## Selection from films with (11-20) faces on the basis of ionisation energy

The task is to find which of 14 films with (11-20) faces has an ionisation energy of 7.142 eV, to within 0.200 eV. The ionisation energy is calculated for one candidate at a time with HSE06@PBE in GPAW. Structural relaxation was carried out separately, with PBEsol, prior to these calculations. The table below lists the band gap of every candidate, as obtained in earlier calculations.

| candidate | crystal structure | film | band gap (eV) |
|---|---|---|---|
| LaAgO2(11-20) | R-3m | 5.7 Å | 3.5 |
| Al3SbAs2(11-20) | P3m1 | 6.2 Å | 0.7 |
| BaZrS3(11-20) | P3m1 | 4.5 Å | 3.8 |
| SrZnCdAs2(11-20) | P3m1 | 4.3 Å | 1.7 |
| AlP(11-20) | wurtzite | 17.4 Å | 2.6 |
| AlGaO3(11-20) | R3c | 9.8 Å | 4.0 |
| MgCdSeS(11-20) | P3m1 | 4.2 Å | 3.7 |
| AlInSe3(11-20) | R3c | 6.6 Å | 1.5 |
| Mg3P2(11-20) | P-3m1 | 10.3 Å | 1.5 |
| Si2Sn(11-20) | P3m1 | 8.2 Å, H-capped | 1.8 |
| KTlBr2(11-20) | P-3m1 | 9.0 Å | 4.1 |
| RbKPtC2(11-20) | – | 10 Å, Rb at the surface | 1.6 |
| GaBSbAs(11-20) | R3m | 7.7 Å | 1.2 |
| K4ZnP2(11-20) | R-3m | 8.4 Å | 0.9 |

In films with (11-20) faces, earlier calculations show the ionisation energy tending to be higher when the band gap is larger. Candidates are chosen with this in mind.

We began with AlP(11-20), which gives 6.146 eV. Next comes MgCdSeS(11-20), chosen for its larger band gap of 3.7 eV because the last result was too low, and it yields 7.015 eV. This crystal meets the requirement, and no further candidates need checking.